Pressure as a means to set the volume per atom of SiO2 (Pa-3)

At which pressure does the volume per atom of SiO2 (Pa-3) come to 7.222 Å³, within 0.006 Å³? This is answered with PBEsol in the unnamed plane-wave code. Runs are available only at 0, 1.5, 3 and 6 GPa.

The first run, at 1.5 GPa, gives 7.320 Å³. So far the value is too high. It is known that pressure lowers the volume per atom. The search therefore moves to 3 GPa, which gives 7.288 Å³. A linear estimate from the last two runs puts the target near 6.1 GPa. The closest available setting is 6 GPa, which gives 7.226 Å³. This meets the target of 7.222 Å³ within the tolerance. The search is complete.